This search uses PBEsol in VASP 6.6.1 to find out at which biaxial strain in the (10-10) plane the density of Ti2C (R-3m) comes to 4.658 g/cm³, within 0.007 g/cm³. The available settings are limited to -1.5, -1, -0.5 and 0 %.

At 0 %, the first result is 4.644 g/cm³.

So far the result is too low, and stretching a crystal usually lowers its density. That points to -0.5 %, and the run there gives 4.679 g/cm³.

The search ends without a match. The target of 4.658 g/cm³ falls between the results for the neighbouring settings -0.5 % and 0 %, and both miss the tolerance. 0 % comes closest with 4.644 g/cm³. Interpolating linearly puts the target at roughly -0.20 %.